Which of 12 crystals of space group P3m1 has an effective hole mass of 0.28 mₑ, within 0.03 mₑ? The effective hole mass is calculated with LAK in VASP 6.6.1, one candidate at a time.

From earlier calculations, the candidates have the following values of minimum direct gap:

| candidate | minimum direct gap (eV) |
|---|---|
| MgZn2SeS2 | 2.56 |
| LuYO3 | 4.85 |
| Al3Sb2As | 0.93 |
| TiSiC2 | 1.36 |
| Al2InSb3 | 0.99 |
| CaMg2BiP | 1.13 |
| ZnSiN2 | 1.38 |
| Al2InAsP2 | 1.86 |
| GaBPN | 1.03 |
| Al2InP3 | 2.76 |
| AlBN2 | 5.93 |
| Cd6Te3Se2S | 0.58 |

Earlier results for crystals of space group P3m1 show that those with a larger minimum direct gap mostly have a larger effective hole mass. This guides the choice among the candidates. The first candidate is AlBN2, with an effective hole mass of 0.77 mₑ. The result is too high. A crystal with a smaller minimum direct gap follows, LuYO3 at 4.85 eV, and gives 0.96 mₑ. The result for LuYO3 moved away from the target, against the rule of thumb, so the minimum direct gap is not all that counts. Since the value lies above the target, MgZn2SeS2 is chosen next for its smaller minimum direct gap of 2.56 eV. It yields 0.46 mₑ. By a linear estimate, the target lies at a minimum direct gap of about 1.74 eV. The next candidate is Al2InAsP2, nearest at 1.86 eV, with a result of 0.30 mₑ. This is the crystal that was looked for, and the search stops here.